The task is to find, among 10 crystals that contain aluminium, a crystal whose band gap is 2.006 eV, allowing a deviation of 0.060 eV. We calculate the candidates one after another with SCAN in GPAW. Before these calculations were made, the structures were relaxed with PBEsol.

We already know the mean atomic mass of all candidates. It is listed below.

```
candidate     structure  mean atomic mass (u)
AlGaS3              R3c                    39
AlAgSeS      I2_12_12_1                    61
AlGaIn2P4            Pm                    56
AlGa2As2P          P3m1                    58
Ga3AlN4              Pm                    37
Al2GaIn2As5          C2                    73
Ti2AlMo         Heusler                    55
Al2GaInAs3P        Amm2                    62
Al3As2P              Cc                    44
Al2GaIn2Sb5          C2                    96
```

Among crystals that contain aluminium, a higher mean atomic mass has mostly gone together with a smaller band gap in earlier results. This helps us decide which candidate to try next.

The first candidate is Al3As2P, with a calculated band gap of 1.771 eV.

This is too low, so we next choose a crystal with a lower mean atomic mass: AlGaS3, whose mean atomic mass is 39 u. It gives 2.036 eV.

Since the value lies within the tolerance, this is the crystal we set out to find. In total the search required two runs.